The task was to identify, among 13 crystals of space group P6/mmm, a crystal with a bulk modulus of 39.14 GPa ± 8.00 GPa. I calculated candidates one by one using MACE-MPA-0 in MACE.

The table below gives the volume per atom of each candidate, taken from earlier calculations.

| candidate | volume per atom (Å³) |
|---|---|
| KGa9Co2 | 18.0 |
| YIr5 | 17.6 |
| TaCo6Ge6 | 13.0 |
| Hf | 22.3 |
| Li3LaMn2 | 18.9 |
| WB2 | 8.8 |
| LaAl3Ag2 | 20.0 |
| BaSrPt10 | 19.6 |
| SrGa2 | 26.1 |
| ThNi2 | 18.3 |
| LaAg3Si2 | 20.1 |
| NbCo6Ge6 | 13.1 |
| CoRuSn2 | 18.5 |

Earlier results for crystals of space group P6/mmm show that those with a larger volume per atom mostly have a lower bulk modulus. I use this to guide the choice. My first calculation was for LaAg3Si2. It gave 83.35 GPa. Since the value exceeds the target, I took Hf, whose volume per atom is larger at 22.3 Å³. The result was 130.89 GPa. For Hf the value moved the wrong way, so the volume per atom is only a rough guide. The search continued. Since the value exceeds the target, I took SrGa2, whose volume per atom is larger at 26.1 Å³. The result was 41.75 GPa. This is the crystal the search was meant to find, and no further candidates need checking.